This part of the data set asks at which biaxial strain in the (001) plane the volume per atom of GaHO2 (Pmn2_1) reaches 8.385 Å³, within 0.020 Å³. The answer comes from calculations with PET-OMat-S in UPET 0.3.1. Within this data set, results can only be looked up at -1, 0, +1 and +2 %.

Starting at -1 %, the calculation gives 8.160 Å³. Because stretching a crystal usually gives it more volume, a value that is too low tells us which side to search next. The next setting is +1 %, with a result of 8.392 Å³. This is within the tolerance, and the search ends after two runs. For exactly 8.385 Å³, interpolation between the runs gives a setting of about +0.94 %.